Goal: a density of 6.377 g/cm³, within 0.100 g/cm³, among 10 crystals of four elements. The density comes from r2SCAN+SOC calculations in the unnamed plane-wave code, one candidate at a time. The following table gives the known mean atomic mass for every candidate.

```
candidate   structure  mean atomic mass (u)
Cd2SiGeAs4        I-4                    78
TiWSi2Ge2        F222                    72
Cu2HgPbTe4      I-42m                   131
AlSb3PN3         P3m1                    58
Ba2HfPbO6      P4/mmm                    76
Al6GaBP8        F-43m                    31
CdCu2SnTe4       Aem2                   109
ZrHfTi2Si4         Pm                    60
AlGa3As3P        Pmm2                    61
InCu2BSe4         I-4                    71
```

The choice is guided by earlier results for crystals of four elements. In these, crystals with a higher mean atomic mass mostly also have a higher density.

1. AlSb3PN3 is calculated first and gives 4.609 g/cm³.
2. The value falls short, so I move to Cd2SiGeAs4, where the mean atomic mass is higher (78 u). It gives 5.279 g/cm³.
3. A linear estimate from the last two results gives a mean atomic mass of about 111 u. The closest remaining candidate is CdCu2SnTe4 (109 u). Its result is 5.917 g/cm³.
4. The last two results, on a straight line, call for a mean atomic mass near 131 u. Cu2HgPbTe4 comes closest with 131 u and gives 6.989 g/cm³.

Summary after four runs: the search found no crystal. With 6.377 g/cm³ as the target, the search rule and the results in hand place the wanted mean atomic mass between 109 u and 131 u, and no remaining candidate has a value there. The closest result was 5.917 g/cm³, for CdCu2SnTe4.